Which of the point defects in crystals that contain tellurium has the wanted change in volume per atom?

Here the question was which of 13 point defects in crystals that contain tellurium reaches a change in volume per atom of 1.4 %, to within 0.1 %. The candidates were done one after another with PBE+D3(BJ) in GPAW 26.7.0. Here is the distance to the site's neighbours of each candidate, taken from earlier calculations:

```
candidate    crystal structure                      defect  mean distance to neighbours (Å)
NbWTe2Se2                 P3m1  Cl-doped, cell of 36 atoms                           2.4899
WMoTe2S2                  P3m1                      25% In                           3.2830
WMoTeS3                   P3m1  Re-doped, cell of 24 atoms                           2.5449
SbTe                     P-3m1                    16.7% Bi                           2.9843
Ga4Te2SeS                 P3m1                    6.25% Sn                           2.7612
In4Te2SeS                 P3m1   P-doped, cell of 32 atoms                           2.5466
Zr2AlAsTe2               P-4m2                      25% Ge                           2.7794
Sn2Te2SeS                 P3m1                      25% Bi                           2.9259
Ga6In2TeSe7               P3m1                    5.56% Sn                           2.7934
TaTeS                    P-6m2                     12.5% N                           2.0445
GaSbTe3                    R3m                    14.3% Pb                           3.1045
Mo4TeSeS6                 P3m1   P-doped, cell of 36 atoms                           2.4299
TaMoTeSe3                 P3m1  Bi-doped, cell of 24 atoms                           3.0407
```

The choice is guided by earlier results for point defects in crystals that contain tellurium: in those, a larger distance to the site's neighbours mostly came with a larger change in volume per atom.

For the first run I took Ga6In2TeSe7 with 5.56% Sn, and the result is 0.5 %. That is too low, so the next candidate should have a larger distance to the site's neighbours: SbTe with 16.7% Bi, with a distance to the site's neighbours of 2.9843 Å. It gives 1.4 %. That is close enough to 1.4 %, so the search stops with this crystal.